Screening crystals that contain zinc for a target value of band gap

We seek, among 8 crystals that contain zinc, a crystal with a band gap of 0.8 eV to within 0.1 eV. Each candidate is calculated in turn with r2SCAN+rVV10, using the unnamed code. It should be said that the structures were not relaxed in these calculations but had been relaxed beforehand with PBE.

The mean atomic mass is already known for every candidate and is listed in the table below.

| candidate | structure | mean atomic mass (u) |
|---|---|---|
| ZrHfZn2O6 | P4/mmm | 49.6 |
| Zn2Al3InO8 | Cm | 32.5 |
| Zn2CrAl3S8 | R-3m | 37.2 |
| Li2Zn2GaSb | Pm | 56.0 |
| MnZnO2 | P1 | 38.1 |
| Mn3Zn2Cr3C2 | P-4m2 | 47.6 |
| MgZnO2 | P3m1 | 30.4 |
| Zn2CdHgSe4 | Pm | 95.0 |

Earlier results for crystals that contain zinc show that those with a higher mean atomic mass mostly have a smaller band gap. This guides the choice among the candidates.

The search starts with Mn3Zn2Cr3C2, and the result is 0.0 eV.

To raise the result, a crystal with a lower mean atomic mass is chosen, namely MgZnO2 at 30.4 u, and it yields 2.2 eV.

On a linear estimate from the last two results, the target corresponds to a mean atomic mass of roughly 41.3 u. The closest remaining candidate is MnZnO2, at 38.1 u, which yields 0.5 eV.

Taking the last two results as lying on a straight line, one expects the target near a mean atomic mass of 36.7 u. We therefore calculate Zn2CrAl3S8, whose mean atomic mass of 37.2 u is the closest left, and obtain 1.8 eV.

The search ends after four runs without a crystal that meets the requirement. Both the values obtained and the guiding rule indicate that a mean atomic mass between 37.2 u and 38.1 u would be needed, yet no untried candidate has a mean atomic mass in that range. Of the crystals examined, MnZnO2 came nearest, with 0.5 eV.